Which of 9 crystals that contain hydrogen has a volume per atom of 14.6 Å³, within 0.7 Å³? The volume per atom is calculated with PBEsol in VASP 6.6.1, one candidate at a time. Already available is the mean atomic mass of every candidate, as shown below.

```
candidate	structure	mean atomic mass (u)
La2HC	R-3m	72.71
SrH2	Pnma	29.88
CsH	CsCl type	66.96
MnH4Cl2O2	C2/m	17.99
NaHS	Pbcm	18.69
LuYH6O6	P-6	26.14
LiHF2	I4/mcm	11.49
RbCuH2O2	C2	30.50
CsKH2	R-3m	43.51
```

Within crystals that contain hydrogen, earlier results link a higher mean atomic mass to a larger volume per atom in most cases. Candidates are chosen with this in mind.

Candidate 1, RbCuH2O2, yields 15.5 Å³. Too high. Next is LuYH6O6, whose mean atomic mass is lower at 26.14 u. Result: 8.2 Å³. The last two results, on a straight line, place the target near a mean atomic mass of 29.96 u. We take SrH2, the closest of the rest at 29.88 u, and obtain 14.3 Å³. This value matches the target of 14.6 Å³ within the tolerance, so the search ends with this crystal.